# Protocol: finding a chosen volume per atom within a set of crystals with the rock-salt structure

The volume per atom is to be calculated with PW91 in GPAW, one crystal at a time, until one of 13 crystals with the rock-salt structure is found with a value of 32.3 Å³, within 0.9 Å³.

The table gives the known mean atomic mass of all candidates.

```
candidate  mean atomic mass (u)
CeTe                        134
NbC                          52
SnAs                         97
BiSe                        144
ScN                          29
HfC                          95
CaS                          36
MgO                          20
AlN                          20
CaO                          28
CaSe                         60
KCl                          37
PbSe                        143
```

For crystals with the rock-salt structure, earlier results suggest that the mean atomic mass and the volume per atom mostly rise together. Candidates with a higher mean atomic mass are therefore expected to have a larger volume per atom.

We start with SnAs. Its volume per atom comes out as 24.4 Å³. Because the last result falls short of the target, CeTe is taken next for its higher mean atomic mass of 134 u. Its result is 32.1 Å³. CeTe meets the target of 32.3 Å³ with 32.1 Å³, after two runs.